# Solution sheet: maximum zone-centre phonon frequency without LO shift of crystals that contain scandium

Goal: a maximum zone-centre phonon frequency without LO shift of 636.9 cm⁻¹, within 9.0 cm⁻¹. Candidates: 10 crystals that contain scandium. Method: r2SCAN in the unnamed code, one candidate per run.

The table below gives the bulk modulus for each candidate. The values come from earlier calculations.

```
candidate	structure	bulk modulus (GPa)
CuScO2	P6_3/mmc	150
ScGaO3	R3c	194
Sc2AlBiO6	R3	174
ScAlO3	R32	219
LaSc2N3	P-3m1	170
Y2Sc3AlN6	C2/m	197
ScIrSi3	I4mm	139
La2YScO6	P2_1/c	156
NaScZn4P4	P2/m	77
Li2ScInO4	I-4m2	114
```

Earlier results for crystals that contain scandium help here. In these, the maximum zone-centre phonon frequency without LO shift is mostly higher when the bulk modulus is higher.

We begin with Li2ScInO4 and get 589.5 cm⁻¹. Too low. Next is ScIrSi3, whose bulk modulus is higher (139 GPa). The result is 459.1 cm⁻¹. The result for ScIrSi3 moved away from the target. This goes against the rule of thumb. So the bulk modulus is not all that counts. The search goes on. Since the result was below the target, we moved to a higher bulk modulus and took Y2Sc3AlN6 (197 GPa), which gave 642.2 cm⁻¹. This crystal matches the target. The search ends.